**The strain along [001] under uniaxial stress at which Si (diamond) reaches a given uniaxial stress**

The task is to find the strain along [001] under uniaxial stress at which Si (diamond) has a uniaxial stress of 3.2 GPa, within 0.4 GPa. The runs use EDIP in LAMMPS. The calculations can be done at -3, -1.5, +1.5 and +3 % and at no other setting.

Start at +3 %. Result: 4.0 GPa.

Because more stretching needs more tensile stress and the current value is too high, the next setting to try is +1.5 %. This yields 2.0 GPa. Neighbouring settings +1.5 % and +3 % bracket the target 3.2 GPa. Both results miss the tolerance. So no available setting works. The nearest result belongs to +3 %: 4.0 GPa. Interpolating linearly gives about +2.4 %.